The question here is at which biaxial strain in the (001) plane the mean nearest-neighbour distance of SrNb2PbO6 (P4/mmm) reaches 2.217 Å, within 0.001 Å. I answered it with PBE calculations in VASP 6.6.1. Keep in mind that we can run it at 0, +1, +2 and +3 %, and at no other setting.

The first run, at 0 %, gave 2.197 Å.

Up to now the value is too low. It is known that stretching a crystal usually moves its atoms apart. Following that, the search moves on to +1 %, where the result is 2.205 Å.

That is an improvement, but not yet enough, so the next setting was +2 %, further in the same direction. It gave 2.212 Å.

Drawing a straight line through the last two results puts the target at roughly +2.7 %. The closest setting I could use was +3 %, and it gave 2.217 Å.

That meets the target within the tolerance, so there was no need to go further. In all, the search used four runs.